For Li2S (antifluorite), we look for the share of S replaced by Te that brings the density to 2.228 g/cm³, allowing a tolerance of 0.090 g/cm³. Each run is a calculation with PET-OMat-S in UPET. We should keep in mind that runs can only be made at the following settings: 0, 25, 75 and 100 %.

The first calculation is done at 100 %. It gives 3.404 g/cm³. With the first run at one end of the range and its value too high, there is only one direction left to search. 25 % comes next and yields 2.240 g/cm³. That meets the tolerance, and we can stop after two runs.